**Finding the pressure at which TaNi2 (I4/mmm) reaches a given lattice parameter c**

The task is to find the pressure for which the lattice parameter c of TaNi2 (I4/mmm) equals 7.747 Å, allowing 0.007 Å. Runs are done with PBE in CP2K 2026.2. The available settings are 0, 5, 10 and 15 GPa. No runs are possible between or beyond them.

Began at 0 GPa and got 7.886 Å. 5 GPa next, because the value is too high and pressure usually shortens the lattice parameters. Result: 7.834 Å. The last two runs, joined by a straight line, meet the target at roughly 13.4 GPa. Using 15 GPa, the nearest available, gives 7.745 Å. This meets the target. Setting 15 GPa, result 7.745 Å, after three runs.